Density of TiC (rock salt) as a function of share of Ti replaced by Hf

Target: a density of 4.9 g/cm³ (tolerance 0.4 g/cm³) for TiC (rock salt), adjusted through the share of Ti replaced by Hf. Method: PBEsol, Quantum ESPRESSO. Within this data set, the setting takes the values 0, 33.3, 66.7 and 100 % only.

At 66.7 %, the first calculation yields 10.6 g/cm³. The result lies above the target. A second run at 100 %, needed to establish the direction, gives 12.9 g/cm³. The previous change moved the value away from the target. A run on the opposite side, at 33.3 %, gives 8.0 g/cm³. The previous change moved the value toward the target without reaching it. Continuing in the same direction, the run at 0 % gives 5.0 g/cm³. With this result inside the tolerance, the search is complete. It required four runs.